The electron affinity of 11 sheets that contain boron is calculated one by one with LDA in CP2K until one comes to 2.5 eV within 0.1 eV. For each candidate, the mean nearest-neighbour distance is known from earlier calculations:

```
candidate          form  mean nearest-neighbour distance (Å)
B4PN3      single layer                                 1.50
AlBAs2     single layer                                 2.04
AlBP2      single layer                                 1.95
AlB3N4     single layer                                 1.49
B2PN       single layer                                 1.55
BN             4 layers                                 1.44
B2SbN      single layer                                 1.64
B4P3N      single layer                                 1.63
AlBSb2     single layer                                 2.23
BP         single layer                                 1.83
Al3BN4     single layer                                 1.61
```

Among sheets that contain boron, a larger mean nearest-neighbour distance has mostly gone with a larger electron affinity in earlier results. The choice of the next candidate relies on this, within sheets that contain boron only.

B4P3N comes first and gives 4.1 eV. The next candidate, BN, has a smaller mean nearest-neighbour distance of 1.44 Å and gives 2.5 eV. This crystal is the one that was looked for. No further candidates are checked.